Target for this search: a band gap of 1.337 eV, within 0.050 eV, among 10 crystals that contain indium. The candidates are calculated one by one with SCAN in VASP 6.6.1. The geometries were not relaxed in these calculations but taken from an earlier relaxation with PBEsol.

The mean atomic mass of each candidate, known beforehand, is given in the table below.

```
candidate,mean atomic mass (u)
ScGa4In3N8 (P1),48.8
In4N3Cl3 (Cm),60.8
Al2GaIn2Sb5 (Cm),96.2
GaIn2P3 (Imm2),65.4
InAlN2 (P3m1),42.5
InCuSe2 (P3m1),84.1
GaInCdO4 (R3m),51.6
AlGa3In2Sb6 (P31m),99.7
AlIn2AsP2 (P3m1),65.6
ScInN2 (P3m1),46.9
```

In earlier work on crystals that contain indium, crystals with a higher mean atomic mass have mostly shown a smaller band gap. The next candidate is chosen with this in mind.

The first calculation, for InCuSe2, yielded 0.000 eV. The value lies below the target. The next calculation was for InAlN2, which has a lower mean atomic mass (42.5 u), and the result was 1.308 eV. The result matches the target of 1.337 eV, so this is the crystal that was looked for. The search took two runs.